# Searching among crystals of space group R3m that contain carbon for a target mean nearest-neighbour distance

Which of 10 crystals of space group R3m that contain carbon has a mean nearest-neighbour distance of 2.19 Å, to within 0.01 Å? To answer this, the mean nearest-neighbour distance is calculated with MACE-MPA-0 in MACE for one candidate at a time. The table below gives the mean atomic mass of every candidate, which is known in advance.

| candidate | mean atomic mass (u) |
|---|---|
| Ge2PbC | 91.12 |
| TaMoCN | 75.73 |
| TiNbC | 50.93 |
| SiPbC2 | 64.83 |
| GeC | 42.32 |
| NaCNO | 16.25 |
| TiTaVC | 72.94 |
| ZrVSiC | 45.57 |
| SrHfCO | 73.53 |
| TaNb3C3 | 70.81 |

Among crystals of space group R3m that contain carbon, a higher mean atomic mass has in earlier results mostly gone together with a larger mean nearest-neighbour distance. The search draws on this tendency. For GeC, the first candidate, the calculation yields 2.00 Å. The result lies below the target. A candidate with a higher mean atomic mass is therefore selected, namely SiPbC2, at 64.83 u, and its calculation yields 2.00 Å. This result is too low, so a crystal with a higher mean atomic mass is taken next: TaMoCN, with a mean atomic mass of 75.73 u. It gives 2.15 Å. Being too low, this value points to a crystal with a higher mean atomic mass. Ge2PbC, with 91.12 u, is calculated next and gives 2.19 Å. With this value, the crystal meets the target of 2.19 Å and the search is complete after four runs.